The elastic constant C12 of crystals that contain calcium and a search for a target value

Here we search 14 crystals that contain calcium for an elastic constant C12 of 36.5 GPa. The tolerance is 4.0 GPa. We calculate one candidate after the other with MACE-MPA-0 in MACE 0.3.16.

We already know the mean nearest-neighbour distance of each candidate from earlier calculations:

```
candidate    structure  mean nearest-neighbour distance (Å)
CaLaTa2O6        Fm-3m                               2.1898
CaIn2Si2          P4mm                               2.7994
BaCaHg2O4       P4/mmm                               2.3690
Ca3AlN3         P4/mmm                               2.1174
CaLi4ZnSn2        R-3m                               2.8028
CaAlCuSb2         P3m1                               2.7451
Ca3ZnO4          P-6m2                               2.2267
SrCaPt3O8          R3m                               2.1003
BaCa2PbSe       P4/mmm                               3.0817
Ca2Li2Mg2O5      P-3m1                               2.1745
Ca8Sb4H2O       I4/mmm                               2.6159
Ca3Cu8           Im-3m                               2.6301
Ba2CaHf3O9      P4/mmm                               2.2438
Ca8ZnCdO10        R-3m                               2.3780
```

Earlier results for crystals that contain calcium show that those with a larger mean nearest-neighbour distance mostly have a lower elastic constant C12. We use this to guide the choice.

First up is Ca3ZnO4, with an elastic constant C12 of 83.4 GPa. This is too high, so we go to a crystal with a larger mean nearest-neighbour distance. That is Ca3Cu8, with 2.6301 Å. Its result is 43.8 GPa. From the last two results, a straight line points to a mean nearest-neighbour distance of roughly 2.7045 Å. We take CaAlCuSb2, with 2.7451 Å, as the closest. It gives 38.9 GPa. That is close enough to 36.5 GPa. This crystal is the one we wanted.